The aim is to find the pressure at which the maximum atomic spin moment of MnBi (NiAs type) reaches 3.362 μB, to within 0.008 μB. This is determined from calculations with revTPSS in VASP 6.6.1. Runs can be carried out at 0, 1.5, 3, 4.5 and 6 GPa, and nowhere in between.

Starting at 3 GPa, the result is 3.408 μB. The result exceeds the target, and a second point is needed to see which way to go. At 1.5 GPa the value is 3.449 μB. On a linear estimate from the two latest runs, the target lies near 4.7 GPa. The nearest setting is 4.5 GPa, giving 3.367 μB. The result is within the tolerance, and no further runs are needed.

The table below gives every run, in chronological order.

| pressure (GPa) | max. spin moment of an atom (μB) |
|---|---|
| 3 | 3.408 |
| 1.5 | 3.449 |
| 4.5 | 3.367 |